I look for an ionisation energy of 4.633 eV, within 0.030 eV, among 11 films with (11-20) faces. Each candidate is calculated separately with PW91 in VASP. Before computing the values, I relaxed the structures with PBEsol. I start from the band gaps calculated earlier for each candidate.

| candidate | crystal structure | film | band gap (eV) |
|---|---|---|---|
| Si3Ge(11-20) | R3m | 9.7 Å, H-capped | 1.0 |
| ZnCdSe2(11-20) | P3m1 | 6.2 Å | 2.0 |
| AlGa4Sb5(11-20) | R3m | 8.7 Å | 0.6 |
| AlAgO2(11-20) | P6_3/mmc | 7.2 Å | 1.6 |
| ScInN2(11-20) | P3m1 | 7.1 Å | 1.3 |
| AgInTe2(11-20) | R3m | 4.4 Å | 0.8 |
| GaInAs2(11-20) | R3m | 8.3 Å | 1.0 |
| HgZnTe2(11-20) | R3m | 8.9 Å | 1.1 |
| AlInCO(11-20) | P3m1 | 8.7 Å | 0.2 |
| GaInSb2(11-20) | P3m1 | 8.9 Å | 0.9 |
| VGaC2(11-20) | P6_3mc | 8.3 Å | 0.4 |

I rely on a trend seen in earlier results for films with (11-20) faces: a larger band gap usually means a higher ionisation energy. I start with Si3Ge(11-20). Its ionisation energy comes out at 4.680 eV. The result is above the target, so the next pick has a smaller band gap. That is GaInSb2(11-20), with 0.9 eV, and it gives 4.790 eV. GaInSb2(11-20) went the wrong way, contrary to the rule of thumb. The band gap does not decide everything. The search goes on. As the result is too high, AgInTe2(11-20) is calculated next, its band gap of 0.8 eV being smaller. It yields 4.693 eV. Too high. Moving to a smaller band gap, the next choice is AlGa4Sb5(11-20) (0.6 eV), which yields 4.619 eV. This crystal meets the target. Done after four runs.